Finding the share of Cu replaced by Ag that gives Cu2O (Pn-3m) a specified formation energy

At which share of Cu replaced by Ag does the formation energy of Cu2O (Pn-3m) come to -0.373 eV/atom, within 0.010 eV/atom? Calculations with PBE, carried out in VASP, are used to answer this. Only the settings 0, 25, 50, 75 and 100 % are available for the runs.

At 0 %, the first calculation yields -0.416 eV/atom.

The first run, at the extreme setting, gave a value that was too low, which leaves only one direction open. The run at 50 % comes next and yields -0.293 eV/atom.

Taking the last two runs and assuming a straight line, the target is expected near 17 %. The nearest possible setting is 25 %, and it gives -0.368 eV/atom.

The result agrees with the target of -0.373 eV/atom within the tolerance, so the search is complete after three runs.